Using CP2K 2026.2 with LDA, the ionisation energy is calculated for candidates from 13 films with (11-20) faces, one at a time, until one reaches 5.147 eV within 0.070 eV. Note on method: the structures were relaxed with PBEsol ahead of, and independently of, the calculations reported here. The band gap of each candidate is known from earlier calculations and is listed below.

```
candidate        crystal structure             film  band gap (eV)
Ga3AlN4(11-20)                P3m1            4.7 Å          1.413
ScGaN2(11-20)                 R-3m            9.3 Å          1.164
MgCdSeS(11-20)                 R3m            4.2 Å          2.575
GaInSb2(11-20)                 R3m            4.5 Å          0.994
Zn2TeS(11-20)                 P3m1            8.1 Å          1.965
AlInP2(11-20)                 P3m1           10.0 Å          1.397
Al2PN(11-20)                  P3m1            8.6 Å          1.042
GaInAsN(11-20)                P3m1            5.6 Å          0.393
SiGe3Sn2(11-20)               P3m1  8.4 Å, H-capped          0.986
ZnS(11-20)                  P6_3mc            9.5 Å          2.468
GaAlSb2(11-20)                 R3m            4.3 Å          1.176
GaIn2As3(11-20)               P3m1            6.3 Å          0.331
Si3Ge2Sn(11-20)               P3m1  4.0 Å, H-capped          2.108
```

Among films with (11-20) faces, a larger band gap has mostly gone with a higher ionisation energy in earlier results. This trend is used to choose which candidate to try. SiGe3Sn2(11-20) is taken first, and its ionisation energy is 4.423 eV. Since the result is below the target, Zn2TeS(11-20) is chosen next for its larger band gap of 1.965 eV. Its result is 5.569 eV. Linear estimate from the last two results: band gap about 1.604 eV. Closest remaining candidate: Ga3AlN4(11-20), at 1.413 eV. Result: 5.837 eV. The result for Ga3AlN4(11-20) moved away from the target, against the rule of thumb, so the band gap is evidently not the only factor. The search continues. Since the result is above the target, GaInSb2(11-20) is chosen next for its smaller band gap of 0.994 eV. Its result is 4.982 eV. Drawing a straight line through the two latest results gives a band gap of about 1.075 eV. Al2PN(11-20), with 1.042 eV, is the nearest of those remaining and gives 5.143 eV. This crystal is therefore the one being looked for.